This search covers 10 crystals of space group R-3 that contain platinum. The target formation energy is −0.86 eV/atom, within 0.07 eV/atom. Candidates are calculated one after the other with PBE in VASP 6.6.1. The volume per atom of every candidate is known from earlier calculations:

| candidate | volume per atom (Å³) |
|---|---|
| Li2PtOsO6 | 10.2 |
| Na2PtO6 | 11.8 |
| Fe3PtSb12 | 24.6 |
| PdPt3Sb8 | 23.4 |
| Nd3MnPt5 | 21.1 |
| CaPtB2O6 | 11.0 |
| BaPtF6 | 18.3 |
| PdPt3Bi8 | 26.6 |
| Y6Cr2Au9Pt | 21.2 |
| VAl12Pd12Pt | 14.8 |

The choice uses a trend seen before in crystals of space group R-3 that contain platinum. Crystals of this kind with a larger volume per atom mostly have a higher formation energy.

First candidate: PdPt3Sb8. Its formation energy comes out at −0.44 eV/atom. The result is too high. Next is a crystal with a smaller volume per atom: Nd3MnPt5, with 21.1 Å³. It gives −0.89 eV/atom. This crystal is the one sought. The search ends.